Using PBEsol in SIESTA, we calculate the net spin moment per atom of 11 crystals that contain nickel one at a time until we find one at 2.4 μB, within 0.1 μB. Before these calculations, the structures had already been relaxed with r2SCAN. Previous calculations supply the density of states near the Fermi level of each candidate. They are summarised in the following table.

| candidate | structure | DOS within 0.2 eV of the Fermi level (states/eV per atom) |
|---|---|---|
| La2NiO4 | I4/mmm | 0.233 |
| Sr3Ni2O5 | Immm | 0.600 |
| Fe9Ni | P-6m2 | 1.191 |
| Fe3Ni3Pt2 | P-4m2 | 0.933 |
| Ga2NiO4 | I4/mmm | 0.293 |
| NiCu9 | P-6m2 | 0.410 |
| Fe2NiPt5 | I4/mmm | 1.000 |
| V2CoNi2Si4 | P3m1 | 0.583 |
| NaNiO2 | C2/m | 0.234 |
| Fe2CoNi3Pt2 | Pmmm | 0.655 |
| In2NiO4 | I4/mmm | 0.235 |

For crystals that contain nickel, previous results suggest that the density of states near the Fermi level and the net spin moment per atom tend to rise together: a higher density of states near the Fermi level mostly means a larger net spin moment per atom. The search makes use of this.

The first candidate is Ga2NiO4, and its net spin moment per atom comes out as 0.1 μB. The target lies higher, so we went to a crystal with a higher density of states near the Fermi level: Fe9Ni, at 1.191 states/eV per atom, which gives 2.4 μB. The result lies close enough to 2.4 μB, which makes this crystal the one we wanted. The search ended after two runs.